Share of Sn replaced by Pb required for a target Debye temperature in ThCoSn (P-62m)

The question is which share of Sn replaced by Pb brings the Debye temperature of ThCoSn (P-62m) to 241.3 K, within 2.0 K. Calculations with PET-OMat-S in UPET answer it. Runs are available only at 0, 33.3, 66.7 and 100 %.

Run 1 at 66.7 % yields 223.6 K. Below target, direction not yet known. A second run at 33.3 % yields 240.1 K. The result lies within tolerance. Total: two runs.